### Which of the films that contain lithium has the wanted band gap

Goal: which of 8 films that contain lithium has a band gap of 1.03 eV, within 0.10 eV? Band gap calculated one candidate at a time, with PBE in VASP 6.6.1.

Below is the mean nearest-neighbour distance for every candidate, taken from earlier calculations.

```
candidate       crystal structure                     film  mean nearest-neighbour distance (Å)
LiF(110)                rock salt                   12.9 Å                               1.9689
Li5Al9Pb6(100)                  –  10 Å, Pb at the surface                               2.7654
LiGa2Ru(110)                    –  11 Å, Ga at the surface                               2.5780
LiPd2Sb(110)              Heusler                    9.0 Å                               2.6750
Li2CuO2(010)                 Immm                    7.4 Å                               1.9156
LiAlO2(11-20)                R-3m                    8.5 Å                               1.8882
LiBeAs(100)                     –   9 Å, Li at the surface                               2.3758
Li2Se(110)           antifluorite                   17.0 Å                               2.5658
```

For films that contain lithium, a larger mean nearest-neighbour distance mostly goes with a smaller band gap. That is from earlier results. We use it to pick the next candidate.

First candidate: LiPd2Sb(110). Band gap: 0.00 eV.

Too low a result points to a smaller mean nearest-neighbour distance, and LiGa2Ru(110), at 2.5780 Å, is calculated next, yielding 0.00 eV.

This is below the target, so a crystal with a smaller mean nearest-neighbour distance is next: LiBeAs(100), with 2.3758 Å. It gives 1.08 eV.

So this crystal meets the target of 1.03 eV. Search finished after three runs.